This entry looks for the strain along [100] under uniaxial stress at which WMo5 (P2/m) has a volume per atom of 15.649 Å³, within 0.005 Å³. The runs use EAM in LAMMPS. No setting other than -1.5, -1, -0.5 and 0 % is open for a run.

Starting at 0 % gives a value of 15.710 Å³. The last result was too high. The choice of the next setting follows from the fact that stretching a crystal usually gives it more volume. That setting is -0.5 %. It yields 15.680 Å³. The next setting comes from a straight line through the last two runs, which gives about -1.02 %. The nearest available choice is -1 %. The run there gives 15.650 Å³. This is within the tolerance of the target. The search ends.